At what biaxial strain in the (001) plane does Cs2BrCl (P4mm) arrive at a density of 3.918 g/cm³, give or take 0.005 g/cm³? The search below answers this with PBE calculations in CP2K. Runs are available at -1.5, -1, -0.5 and 0 % and at no other settings.

Starting at -1.5 %, the calculation returns 3.984 g/cm³. It is known that stretching a crystal usually lowers its density. Since the value found so far is too high, the search shifts accordingly to -0.5 %, where the result is 3.918 g/cm³. That is within the tolerance, so the search ends there, after two runs.